Which of 14 crystals of space group R3m has a maximum zone-centre phonon frequency without LO shift of 1150 cm⁻¹, within 30 cm⁻¹? Maximum zone-centre phonon frequency without LO shift is calculated one candidate at a time with PET-OMAD-S in UPET.

Earlier calculations give the mean nearest-neighbour distance of each candidate:

\begin{tabular}{lr}
\hline
candidate & mean nearest-neighbour distance (Å) \\
\hline
Nb3WMo3 & 2.68 \\
Sc2B3N5 & 1.68 \\
AlGa4As5 & 2.45 \\
LiAsSe2 & 2.71 \\
Si5Sn3 & 2.45 \\
GaBSbP & 2.13 \\
Ga2In5SbAs6 & 2.58 \\
ZrSi4GeN8 & 1.87 \\
In7Sb5As2 & 2.75 \\
MgZn4S5 & 2.33 \\
ZnInPS & 2.39 \\
ZnCdAsI & 2.53 \\
In4Sb2AsP & 2.66 \\
Mg2Zn3TeS4 & 2.38 \\
\hline
\end{tabular}

For crystals of space group R3m, earlier results link a larger mean nearest-neighbour distance mostly to a lower maximum zone-centre phonon frequency without LO shift, which guides the next choice. Run 1 is In7Sb5As2, with maximum zone-centre phonon frequency without LO shift at 206 cm⁻¹. The result is too low, so ZrSi4GeN8 follows, its mean nearest-neighbour distance smaller at 1.87 Å. Result 905 cm⁻¹. The value lies below the target, and a candidate with a smaller mean nearest-neighbour distance is taken: Sc2B3N5 (1.68 Å), which gives 1142 cm⁻¹. That meets the target. The search ends with this crystal after three runs.